This section looks for an ionisation energy of 5.79 eV, within 0.05 eV, among 14 films that contain gallium. We compute the ionisation energy of each candidate separately, with PBE in VASP 6.6.1.

Earlier calculations provide the band gap for each candidate, as listed in the table.

| candidate | crystal structure | film | band gap (eV) |
|---|---|---|---|
| GaAlP2(11-20) | R3m | 3.9 Å | 2.1 |
| AlGa2SbAs2(100) | I-4m2 | 8.4 Å | 0.8 |
| Sc2Al3GaN6(100) | C2/m | 13.6 Å | 0.8 |
| GaIn4As5(100) | Imm2 | 8.6 Å | 0.8 |
| GaInSbP(11-20) | P3m1 | 4.3 Å | 1.4 |
| Ga4SbAs2P(010) | Cm | 10.3 Å | 0.8 |
| Al2Ga2InAs5(010) | Cm | 4.1 Å | 1.7 |
| GaInTe2(11-20) | R-3m | 4.3 Å | 0.6 |
| Al2Ga2AsP3(010) | Cm | 3.9 Å | 2.0 |
| Ga4InSb5(11-20) | R3m | 6.7 Å | 0.2 |
| Al3GaSb4(11-20) | R3m | 4.4 Å | 1.4 |
| GaInAs2(100) | C2 | 21.1 Å | 0.4 |
| Al4Ga2As3P3(100) | – | 8 Å, P at the surface | 1.2 |
| CsGaS2(001) | C2/c | 16.6 Å | 2.7 |

Earlier results for films that contain gallium show that those with a larger band gap mostly have a higher ionisation energy. This guides the choice of candidate.

1. The search begins with AlGa2SbAs2(100), which gives an ionisation energy of 4.77 eV.
2. This lies below the target. We therefore try GaAlP2(11-20), whose band gap is larger, at 2.1 eV. Its result is 5.82 eV.

This meets the target of 5.79 eV, so the search ends here.